# Tuning the lattice parameter c of SnO2 (rutile) through the share of Sn replaced by Ge

To find the share of Sn replaced by Ge at which SnO2 (rutile) attains a lattice parameter c of 2.9970 Å, within 0.0100 Å, we performed a series of rigid-ion Morse calculations with LAMMPS 22 Jul 2025. Since runs are possible only at 0, 25, 50, 75 and 100 %, the answer is restricted to these values.

Starting at 50 %, we obtain 3.0272 Å.

Being too high, this result called for a second run to establish the direction of change. At 0 %, we obtain 3.1686 Å.

Since the change went the wrong way, the following run was placed on the opposite side, at 100 %. It gives 2.8799 Å.

The target therefore lies between the results at 50 % and 100 %, so the next calculation was made at 75 %, between the two. It gives 2.9581 Å.

Between the neighbouring settings 50 % and 75 % the result passes the target of 2.9970 Å, yet neither setting gives a value within the tolerance, so the search concluded without a match. The nearer result belongs to 50 % (3.0272 Å), and interpolating linearly suggests the target would be met at about 61 %.